My goal was a lattice parameter a of 4.8855 Å for Ca2Ge (P6_3/mmc), within 0.0100 Å, by adjusting the pressure. I did the calculations in GPAW at the PBEsol level. The settings available to me are 0, 2, 4 and 8 GPa, and nothing in between.

The first calculation was at 0 GPa. It came out at 5.0737 Å. The last result was too high, and since pressure usually shortens the lattice parameters, 2 GPa was the sensible next setting. That run gave 5.0150 Å.

The last two runs, joined by a straight line, point to about 6.4 GPa. I went with 8 GPa, the closest I could do, which gave 4.8804 Å. This meets the target of 4.8855 Å within the tolerance, and I ended the search after three runs.